I search for the biaxial strain in its plane that gives AgBiP2Se6 (single layer) a minimum direct gap of 2.840 eV (tolerance 0.020 eV), calculating with GLLB-SC in GPAW 26.7.0. I did not relax the structures with the method used for these numbers. They were relaxed with PBE first. My calculations are restricted to -3, -1.5, 0, +1.5 and +3 %, so the answer has to come from those runs.

I start at 0 %, which gives 2.888 eV. The value is above the target, but one point is not enough to know which way to go. At +3 % I get 2.758 eV. Taking the last two points as a straight line puts the target at roughly +1.1 %, so I go to +1.5 %, the nearest setting. It gives 2.785 eV. No setting reaches 2.840 eV within the tolerance. The neighbouring settings 0 % and +1.5 % give results on either side of it, but neither is close enough. The closest is 0 %, at 2.888 eV. A straight line between the two results reaches 2.840 eV at about +0.7 %.